Selection of crystals of space group Cmm2 by shear modulus

The search looked for a shear modulus of 11 GPa, within 1 GPa, among 8 crystals of space group Cmm2. Each candidate was calculated in turn in the unnamed code at the PBE level. Earlier calculations had given the mean nearest-neighbour distance for each candidate, listed in the table below.

| candidate | mean nearest-neighbour distance (Å) |
|---|---|
| SrZrAg2Se4 | 2.689 |
| BaZrAg2Te4 | 2.847 |
| SrZrAg2S4 | 2.583 |
| Zn3CdTe2S2 | 2.496 |
| Y2Al3In3N8 | 2.052 |
| NbAu3Se2S2 | 2.460 |
| Al2In2AsP3 | 2.458 |
| SiGeSn2O8 | 1.890 |

For crystals of space group Cmm2, earlier results indicated that the shear modulus was mostly lower where the mean nearest-neighbour distance was larger. This rule guided the search.

1. For the first candidate, SrZrAg2S4, the result was 20 GPa.
2. To bring the value down, SrZrAg2Se4 was calculated next, its mean nearest-neighbour distance being 2.689 Å and thus larger. The result was 12 GPa.

With this result the crystal sought was found, and no further candidates were calculated.